Our task is to find, among 11 films with (11-20) faces, a crystal with an ionisation energy of 6.630 eV, within 0.030 eV. Each candidate gets its own PBE calculation in VASP 6.6.1. The table below collects the mean nearest-neighbour distance of each candidate, as earlier calculations give it.

```
candidate,crystal structure,film,mean nearest-neighbour distance (Å)
Cd2AgAuSb2(11-20),R3m,4.7 Å,2.7808
Ga2PN(11-20),R3m,7.1 Å,2.0303
Al2Ga3Sb3As2(11-20),R3m,4.3 Å,2.5352
AlGaInN3(11-20),P3m1,9.9 Å,1.9292
ZnHg2SeS2(11-20),P3m1,8.3 Å,2.4509
In2PN(11-20),P3m1,5.8 Å,2.2367
InBP2(11-20),P3m1,3.7 Å,2.0408
BN(11-20),wurtzite,7.7 Å,1.5002
Al2Ga3As3P2(11-20),R3m,4.0 Å,2.3691
MgZnO2(11-20),R-3m,6.1 Å,2.0113
Al2GaSb2As(11-20),P3m1,8.6 Å,2.5721
```

Earlier results for films with (11-20) faces show that those with a larger mean nearest-neighbour distance mostly have a lower ionisation energy. We use that to pick which candidate to try. We try In2PN(11-20) first and find 5.164 eV. Too low. We move to a smaller mean nearest-neighbour distance and take BN(11-20), whose mean nearest-neighbour distance is 1.5002 Å. It gives 6.626 eV. That matches what we want, so this crystal is our answer.